This search looks for a crystal with a volume per atom of 9.62 Å³, within 0.50 Å³, among 14 crystals that contain scandium. Each candidate is calculated separately with LDA as implemented in SIESTA. The candidates and their known mean atomic mass are listed below.

| candidate | structure | mean atomic mass (u) |
|---|---|---|
| Sc2TaNbO8 | P1 | 41.0 |
| Sc8TeSe3 | P3m1 | 60.3 |
| YScIn2N4 | Pmm2 | 52.4 |
| Ba2ScNbO6 | Fm-3m | 50.9 |
| Y3ScCu4 | Im-3m | 70.7 |
| Sc3TlC | Pm-3m | 70.3 |
| ScNbAs2 | P-6m2 | 71.9 |
| Sc2GaInO6 | P-6m2 | 37.0 |
| Sc4S3N | Pm-3m | 36.3 |
| ScInO3 | I4/mcm | 41.6 |
| ScAlAu2 | Heusler | 116.5 |
| ScAlN2 | I4_1/amd | 25.0 |
| ScNbO4 | Pc | 33.6 |
| ScSb3Te5S | R3m | 108.0 |

For crystals that contain scandium, earlier results indicate that the volume per atom is mostly larger where the mean atomic mass is higher. This trend is used to select the next candidate.

1. The search begins with Sc8TeSe3, which gives 21.91 Å³.
2. As the result lies above the target, ScAlN2 is chosen next for its lower mean atomic mass of 25.0 u. It yields 9.67 Å³.

With this result the target of 9.62 Å³ is met within the tolerance, and the search among the crystals ends here.